Task: pick out, from 8 crystals of space group Cmcm, one with a shear modulus of 38.33 GPa (within 2.00 GPa). The shear modulus comes from PET-OMat-S+D3(BJ) runs in UPET 0.3.1, one crystal per run.

From earlier calculations we have the volume per atom of all candidates. The table lists them.

```
candidate  volume per atom (Å³)
BaSe3                     33.04
SrBiBrO2                  21.01
NbCrO4                    12.88
MgVO3                     14.25
SrBiIO2                   22.75
YScInN3                   12.83
CrAsO4                    11.46
SrBiClO2                  20.02
```

We use a rule from earlier results for crystals of space group Cmcm. A larger volume per atom usually comes with a lower shear modulus. This guides the choice.

The first candidate is SrBiClO2. Its shear modulus comes out at 20.62 GPa. This is below the target. Next comes MgVO3, whose volume per atom is smaller: 14.25 Å³. It gives 31.31 GPa. The value falls short. We choose NbCrO4 next, since its volume per atom, 12.88 Å³, is smaller. It gives 56.33 GPa. After three runs, the search stops without finding the crystal. The results and the guiding rule point to a volume per atom between 12.88 Å³ and 14.25 Å³. No candidate left untried lies in that interval. The nearest was MgVO3, with 31.31 GPa.